The question here is at which share of Tl replaced by K the lattice parameter c of LiTlIBr (R3m) reaches 22.78 Å, within 0.04 Å. Calculations with PET-MAD-S 1.6 in UPET 0.3.1 answer it. Since the calculations can only be done at 0, 33.3, 66.7 and 100 %, the question really comes down to which of these settings gets closest.

At 33.3 %, the starting point, the result is 23.04 Å.
Too high so far. To see which way the value moves, a second run was made at 100 %, with the result 22.42 Å.
From the last two runs, a linear estimate gives about 61 %. Taking the nearest available setting, 66.7 %, the result is 22.77 Å.
Since this is within the tolerance, the search is finished, with three runs in total.